# Net spin moment per atom of crystals of space group P-62m that contain phosphorus: search for a target value

The aim was to find which of 9 crystals of space group P-62m that contain phosphorus had a net spin moment per atom of 0.4 μB, within 0.1 μB. The net spin moment per atom was calculated for one candidate at a time with PBE in the unnamed plane-wave code. Each candidate's mean nearest-neighbour distance, known from previous calculations, is shown in the table below.

```
candidate,mean nearest-neighbour distance (Å)
Mn2P,2.32
FeCo2MoP2,2.25
Mn3Ru3AsP2,2.44
MnNiP,2.26
Mn3Pd3AsP2,2.49
Mn3Co3AsP2,2.31
Co2NiRhP2,2.27
Mn3Cu3AsP2,2.38
Mn3Ni3AsP2,2.30
```

The choice was guided by earlier results for crystals of space group P-62m that contain phosphorus, in which a larger mean nearest-neighbour distance mostly went with a larger net spin moment per atom.

For Mn2P, the first candidate, the net spin moment per atom came out as 1.2 μB.

The value was above the target. A smaller mean nearest-neighbour distance was needed, and FeCo2MoP2, at 2.25 Å, gave 0.4 μB.

This crystal met the target within the tolerance, so the search ended here.